### Biaxial strain in the (0001) plane required for a given mean nearest-neighbour distance of Al2InN3 (P3m1)

At what biaxial strain in the (0001) plane does the mean nearest-neighbour distance of Al2InN3 (P3m1) equal 1.911 Å to within 0.002 Å? This is determined by PBEsol calculations in ABINIT 10.8.3. Only the settings -3, -1.5, 0, +1.5 and +3 % can be computed.

The first run, at 0 %, gives 1.926 Å.
Present result: too high. Relevant relation: stretching a crystal usually moves its atoms apart. Next setting: -1.5 %. Result at -1.5 %: 1.918 Å.
From the last two runs a linear estimate gives about -2.8 %, so the next run is at -3 %, the nearest setting to it. It returns 1.910 Å.
The result lies within the tolerance, so the search ends here.